# Finding the strain along [1-100] under uniaxial stress that gives TaSiC2 (P6_3mc) a desired density

We want to find the strain along [1-100] under uniaxial stress at which TaSiC2 (P6_3mc) has a density of 7.67 g/cm³, to within 0.01 g/cm³, using MACE-MPA-0 calculations in MACE. Calculations are available only at the following settings: 0, +1.5, +3 and +4.5 %.

The search opens with a run at 0 %, which gives 7.76 g/cm³. With the result too high, we can rely on a simple physical fact: stretching a crystal usually lowers its density. The setting that this suggests next is +1.5 %, and it gives 7.71 g/cm³. A linear estimate from the last two points puts the target near +2.7 %, so we run at +3 %, the closest setting, and obtain 7.67 g/cm³. That is close enough to the target of 7.67 g/cm³, and the search stops.